Finding the pressure that gives HfSeS (P3m1) a chosen lattice parameter c

Our goal: tune the pressure until the lattice parameter c of HfSeS (P3m1) comes to 5.827 Å, to within 0.009 Å. Each run is a PBE+D3(BJ) calculation done in VASP. Keep in mind that runs are possible only at 0, 0.5, 1 and 2 GPa, and at no other setting.

At 0 GPa, our first calculation comes out at 5.925 Å.
Here the physics tells us where to go: pressure usually shortens the lattice parameters. Our value is too high, so we step to 0.5 GPa and get 5.871 Å.
A straight line through the two most recent points crosses the target at about 0.91 GPa. Running at the nearest setting, 1 GPa, gives 5.825 Å.
That is within the tolerance of the target, so the search ends here.